Screening crystals that contain silicon by their minimum direct gap

We search among 10 crystals that contain silicon for one whose minimum direct gap equals 2.290 eV to within 0.300 eV. Each candidate is calculated in turn, using DD-RSH-CAM in VASP. The structures used here were not relaxed with the same method but had been relaxed beforehand with HSE06. Each candidate's mean atomic mass, known beforehand, appears in the table that follows.

| candidate | mean atomic mass (u) |
|---|---|
| SiO2 (I-42d) | 20.03 |
| CaSiAs2 (I-42d) | 54.50 |
| Cd4SiSnO8 (P2/m) | 51.74 |
| TiSiO4 (I-4m2) | 23.32 |
| Mg2SiSnAs4 (I-4) | 61.89 |
| SiGe (zinc blende) | 50.36 |
| Si5SnN8 (Pm) | 26.51 |
| MgSiO3 (Cmcm) | 20.08 |
| Li8SiSnO8 (Amm2) | 18.35 |
| MgSiO3 (R-3) | 20.08 |

For crystals that contain silicon, earlier results suggest that the mean atomic mass and the minimum direct gap tend to move in opposite directions: a higher mean atomic mass mostly comes with a smaller minimum direct gap. This guides the choice of candidates. The search begins with MgSiO3 (R-3), which yields 10.352 eV. That result is too high, so a crystal with a higher mean atomic mass comes next: Mg2SiSnAs4, whose mean atomic mass is 61.89 u. It gives 1.775 eV. The linear estimate based on the two most recent results is a mean atomic mass of about 59.38 u. CaSiAs2 comes closest among the remaining crystals, at 54.50 u, and gives 2.054 eV. This is within the tolerance around the target of 2.290 eV, so the crystal sought has been found.